The task is to pick, from 15 crystals that contain rhodium, one with a volume per atom of 11.737 Å³, allowing 0.200 Å³ either way. The volume per atom of each candidate is calculated with PET-OMat-S in UPET, one at a time.

We do not need to calculate the mean atomic mass, because it is already known for all candidates, and the table lists it.

```
candidate     structure  mean atomic mass (u)
Rh5Mo                Cm                 101.8
YRh2Si2          I4/mmm                  70.2
Rh3Mo7             P3m1                  98.0
CoRhRu2           P-6m2                  91.0
CuRhO2         I4_1/amd                  49.6
Co2RhRu            Cmmm                  80.5
CuRh2S4          spinel                  56.8
Al3RhN            Pm-3m                  39.6
Mg2CoNi4RhC2     I4/mmm                  46.9
TiRh4W            F-43m                 107.2
RhRu3              Imm2                 101.5
Cs4AuRhC4         P-3m1                  88.0
TiCo3Rh3Mo         P4mm                  78.7
MnNiRhSn          F-43m                  83.8
MgNi2RhC         P4/mmm                  51.3
```

Our choice was guided by earlier results for crystals that contain rhodium, which show that those with a higher mean atomic mass mostly also have a larger volume per atom.

1. Our first choice is YRh2Si2, with a calculated volume per atom of 16.474 Å³.
2. That lies above the target, so we move to CuRhO2, which has a lower mean atomic mass of 49.6 u. The calculation gives 10.823 Å³.
3. A linear estimate from the last two results points to a mean atomic mass of roughly 52.9 u. Among the crystals not yet calculated, MgNi2RhC is nearest at 51.3 u, and we obtain 11.847 Å³.

This crystal fulfils the target of 11.737 Å³. It is the one we were looking for, found after three runs.